The question is at which share of Al replaced by Ga the lattice parameter c of VAl (P4/mmm) reaches 4.112 Å, within 0.001 Å. I answer it with MACE-MPA-0 calculations in MACE. My runs are limited to 0, 6.25, 12.5 and 25 %.

Starting point: 0 %, with a result of 4.117 Å. The first run was at the end of the setting range, and its value was too high. With only one direction left, I moved to 12.5 %, which gave 4.108 Å.

The straight line through the last two results meets the target at about 6.9 %. At 6.25 %, the closest setting, the result is 4.112 Å. This is close enough to the target of 4.112 Å, and the search ends after three runs.